This part looks for the biaxial strain in the (0001) plane that gives ScBe5 (P6/mmm) a volume per atom of 9.843 Å³, within 0.010 Å³. All runs use LDA in VASP 6.6.1. Calculations are only available at the following settings: -1.5, -1, -0.5 and 0 %.

The first run, at 0 %, gives 9.924 Å³. So far the result is too high. We know that stretching a crystal usually gives it more volume, and that points the search toward −1 %. The run with −1 % gave 9.769 Å³. A straight line through the last two runs reaches the target at about −0.52 %. The nearest available setting is −0.5 %, which gives 9.846 Å³. This is close enough to the target of 9.843 Å³, and the search ends after three runs.